Dependence of the band gap of LiNbO3 (R-3c) on pressure

At which pressure does the band gap of LiNbO3 (R-3c) equal 2.54 eV, within 0.01 eV? PBEsol calculations in VASP 6.6.1 are used to answer this. Runs are available at 0, 3, 6 and 9 GPa and at no intermediate or further settings.

The first calculation is done at 6 GPa and gives 2.65 eV. This is too high. Since one run does not show which direction to go, a second run is made at 9 GPa. It gives 2.67 eV. The wrong direction was chosen in the last step, so the next setting is 3 GPa. It gives 2.60 eV. A linear estimate based on the last two runs gives -2.1 GPa. This is rounded to the nearest available setting, 0 GPa, which gives 2.54 eV. This is sufficiently close to the target of 2.54 eV, so the search ends after four runs.